## The minimum direct gap of crystals of space group Amm2: looking for a target value

Out of 15 crystals of space group Amm2, I looked for one with a minimum direct gap of 3.437 eV, within 0.100 eV. Each candidate was calculated in turn using LDA in GPAW.

The formation energy of each candidate is already known from earlier calculations and is listed in the table below.

| candidate | formation energy (eV/atom) |
|---|---|
| KNa5S6 | −0.9384 |
| Sr2NbBiO6 | −2.6559 |
| BaSrZr2O6 | −3.6627 |
| Sr2ScNbO6 | −3.4694 |
| MgZn3O4 | −1.9794 |
| TiSnO3 | −2.5838 |
| SrZrO3 | −3.6455 |
| ZrGeO3 | −2.6605 |
| Al4AsP3 | −0.5701 |
| Al4As3P | −0.5001 |
| SrHf2SnO6 | −3.2336 |
| BaTiO3 | −3.4809 |
| SrCaHf2O6 | −3.6303 |
| SrHf2PbO6 | −3.2535 |
| Sr2LaNbO6 | −3.1801 |

Previous results indicate that, for crystals of space group Amm2, those with a higher formation energy tend to have a smaller minimum direct gap. I used this to select the candidates.

The search started with Al4As3P, giving a minimum direct gap of 1.278 eV. The value is below the target, so the next candidate has a lower formation energy. This is ZrGeO3 (−2.6605 eV/atom), which gives 2.946 eV. Based on a straight line through the last two results, the formation energy needed is about −3.2964 eV/atom. The closest remaining candidate is SrHf2PbO6 (−3.2535 eV/atom), giving 3.724 eV. A linear estimate based on the last two results suggests a formation energy of about −3.0347 eV/atom. Of the remaining crystals, Sr2LaNbO6 (−3.1801 eV/atom) lies nearest to this, and its result is 1.796 eV. Since the result is too low, I moved to SrHf2SnO6, whose formation energy is lower at −3.2336 eV/atom, and this gives 3.379 eV. This lies close enough to the target of 3.437 eV, so the search ended with this crystal after five runs.